Among 10 crystals of space group Pm-3n, I want one whose lattice parameter a is 5.1962 Å, within 0.0200 Å. I run r2SCAN in VASP, one candidate after another. The mean atomic mass of each candidate is already known:

```
candidate	mean atomic mass (u)
Fe3As	60.61
Nb	92.91
Ta3Pt	184.48
Ti3Sb	66.34
Mo3Ge	90.12
Hf3Pt	182.64
Nb3Pt	118.45
Ta3Sn	165.39
Nb3In	98.38
V3Pt	86.98
```

For crystals of space group Pm-3n, I know from earlier results that the lattice parameter a is mostly larger when the mean atomic mass is higher. I pick candidates accordingly. I begin with Nb and get a lattice parameter a of 5.2850 Å. The result is above the target, so the next pick has a lower mean atomic mass. That is Ti3Sb, with 66.34 u, and it gives 5.2070 Å. This crystal fits, which ends the search.